Target lattice parameter c of Ti3SiC2 (P6_3/mmc) via control of pressure

The question is at which pressure the lattice parameter c of Ti3SiC2 (P6_3/mmc) equals 17.5379 Å, to within 0.0080 Å. It is answered by PBEsol calculations carried out in the unnamed plane-wave code. Runs are available only at the following settings: 0, 1.5, 3 and 6 GPa.

Starting at 0 GPa, the result is 17.5825 Å. The current result is too high. It is known that pressure usually shortens the lattice parameters. Accordingly, 1.5 GPa is chosen next. Result: 17.5406 Å. This is within the tolerance, and the search ends.